For AlIn2Cu3O6 (C2/m), the pressure is sought at which the density equals 6.07 g/cm³ to within 0.03 g/cm³. The calculations use PBE in VASP. The available settings are limited to 0, 3, 6 and 12 GPa, and no runs can be made at other values.

A first run is made at 0 GPa. It gives 5.81 g/cm³. It is known that pressure raises the density. With the current value too low, this points to 6 GPa as the next setting, which gives 6.08 g/cm³. The target is 6.07 g/cm³, and this result falls within the tolerance. The search ends after two runs.